At which biaxial strain in the (0001) plane does the strain normal to the plane of Na3Sb (P6_3/mmc) come to 0.17 %, within 0.04 %? I settle this with PET-OMat-S calculations in UPET 0.3.1. I can run the calculations only at the following settings: -2, -1, +1 and +2 %.

I begin with a run at +1 % and obtain -0.19 %.

So far the value is too low. It is known that a crystal that is stretched in a plane usually gets thinner across it. I therefore choose -1 % as the next setting and obtain 0.19 %.

This is close enough to 0.17 %, so no further run is needed.